Screening crystals that contain selenium for a given density

The question is which of 13 crystals that contain selenium has a density within 0.100 g/cm³ of 3.267 g/cm³. Calculations with PBE in VASP 6.6.1 are made for one candidate after another.

The mean atomic mass of each candidate is already known and listed below.

```
candidate	structure	mean atomic mass (u)
GeBi2Te2Se2	I-4m2	129.10
Ge2SnTe2Se	P3m1	99.69
TeSe2	P4_32_12	95.18
Ta3SbSe10	Pm	103.88
Ba2H3Se6N	P-62m	63.79
Sn2SeS	R-3m	87.11
K2Se3	Cmc2_1	63.02
Sn2SeS	Pmm2	87.11
Ta2Se5	Cmmm	108.11
Ba4Se3S	Pm-3m	102.29
SnBi2Se3	Immm	128.93
Zn5Cd5Se8S2	Cm	79.24
Be2HgTe2Se	I-4m2	92.13
```

Earlier results for crystals that contain selenium show that those with a higher mean atomic mass mostly have a higher density. This guides the choice of candidates.

The first candidate, TeSe2, gives 4.848 g/cm³.

Since the result is too high, Ba2H3Se6N is chosen next for its lower mean atomic mass of 63.79 u. It yields 4.225 g/cm³.

The result is above the target. The next candidate, K2Se3, has a lower mean atomic mass of 63.02 u and gives 3.272 g/cm³.

This value is within the tolerance. The search thus ends after three runs with this crystal.